We look for the strain along [111] under uniaxial stress at which CsMgF3 (cubic perovskite) has a transverse strain of −0.535 %, within 0.060 %, and run PBE calculations in SIESTA to find it. Only -3, -1.5, +1.5 and +3 % are available as settings for the runs.

The first run, at −3 %, gives 0.681 %.

So far the result is too high. We know that a crystal that is stretched in one direction usually shrinks across it, so the next run uses −1.5 % and gives 0.320 %.

The linear estimate from the last two runs points to about +2.1 %, so we run the nearest setting, +1.5 %, and get −0.275 %.

A straight line through the last two points meets the target at roughly +2.8 %. At +3 %, the nearest setting, we get −0.517 %.

The result falls within the tolerance, and we stop after four runs.